What strain along [1-100] under uniaxial stress gives Si4Ge (R-3m) the wanted transverse strain

Target for Si4Ge (R-3m): a transverse strain of -0.309 %, within 0.030 %. I vary the strain along [1-100] under uniaxial stress and calculate each setting with PET-MAD-S 1.6 in UPET. I can only run the calculations at -1.5, -0.75, +0.75 and +1.5 %.

The first setting I try is +0.75 %. Result: -0.154 %. A crystal that is stretched in one direction usually shrinks across it. With the current value too high, that points me to +1.5 %, and the run there gives -0.321 %. Close enough to -0.309 %. I stop the search after two runs. Interpolating between runs places exactly -0.309 % near +1.446 %.